## Searching crystals of space group P3m1 for a given Debye temperature

The aim is a crystal with a Debye temperature of 335.49 K, within 10.00 K, chosen from 12 crystals of space group P3m1. Candidates are calculated one by one with PET-OMat-S in UPET.

The table below lists the mean nearest-neighbour distance of every candidate, taken from earlier calculations.

| candidate | mean nearest-neighbour distance (Å) |
|---|---|
| NiAuSnSb | 2.66 |
| Ag2RhIr | 2.72 |
| NiPd2WSi2 | 2.55 |
| Al5InP6 | 2.40 |
| HfNbWC3 | 2.23 |
| ZrTaNbN3 | 2.22 |
| TiNb3Co8 | 2.49 |
| Cd2HgS3 | 2.58 |
| Ga2InAsP2 | 2.42 |
| MnFeNi9Pt | 2.50 |
| In3SbAsP | 2.66 |
| InAgAu4Sn6 | 2.87 |

Among crystals of space group P3m1, a larger mean nearest-neighbour distance has mostly gone with a lower Debye temperature in earlier results, so I let that steer the search.

Starting with HfNbWC3, I get 564.27 K. Since the value lies above the target, I choose a crystal with a larger mean nearest-neighbour distance. This is NiPd2WSi2 (2.55 Å), which gives 211.34 K. A straight line through the last two results puts the target at a mean nearest-neighbour distance of about 2.44 Å. Of the crystals left, Ga2InAsP2 comes nearest, at 2.42 Å, and it gives 329.28 K. That meets the target 335.49 K within the tolerance, so the search ends with this crystal.